# Searching crystals that contain mercury for a wanted volume per atom

Among 9 crystals that contain mercury, the task is to find one with a volume per atom of 24.04 Å³, within 0.30 Å³. Candidates were run with Stillinger-Weber in LAMMPS, one by one.

The candidates are listed below together with their mean atomic mass, which was already available.

```
candidate             mean atomic mass (u)
Zn8Hg2Te4SeS5 (R3m)                  83.69
Cd3HgSe2S2 (Pmm2)                    94.99
Cd3Hg3TeSe2S3 (P31m)                110.06
Zn2HgS3 (P3m1)                       71.25
Cd3Hg3Se2S4 (Cm)                    102.10
CdHg3Te3Se (Cm)                     146.99
ZnHg2SeS2 (Cm)                      101.61
Cd2Hg2Te3Se (P3m1)                  135.97
Hg4TeSeS2 (Pm)                      134.13
```

The choice is guided by earlier results for crystals that contain mercury. In these, crystals with a higher mean atomic mass mostly also have a larger volume per atom.

The first candidate is Cd3Hg3TeSe2S3, whose volume per atom comes out at 27.25 Å³. Since the value is too high, the next candidate should have a lower mean atomic mass. That is Zn8Hg2Te4SeS5, at 83.69 u, and it yields 24.32 Å³. The search is finished: this is the crystal that was sought, found after two runs.